On the dependence of the volume per atom of AlGa2Sb2As (P3m1) on biaxial strain in the (0001) plane

Calculations with PBEsol, run in VASP, are used to locate the biaxial strain in the (0001) plane at which the volume per atom of AlGa2Sb2As (P3m1) comes to 27.06 Å³, with a tolerance of 0.03 Å³. Calculations are available at 0, +0.5, +1 and +1.5 % and at no other settings.

We begin at 0 %, where the calculation yields 26.85 Å³. So far the result is too low. It is known that stretching a crystal usually gives it more volume, and this points the search toward +1 %. The value there is 27.25 Å³.

Drawing a straight line through the two latest points, one expects the target at roughly +0.52 %. At +0.5 %, the nearest setting available, the calculation gives 27.05 Å³. This lies within the tolerance of the target, and the search ends after three runs.

Gathered here, in the order of their execution, are all the runs described in this section.

```
strain (%),volume per atom (Å³)
0,26.85
1,27.25
0.5,27.05
```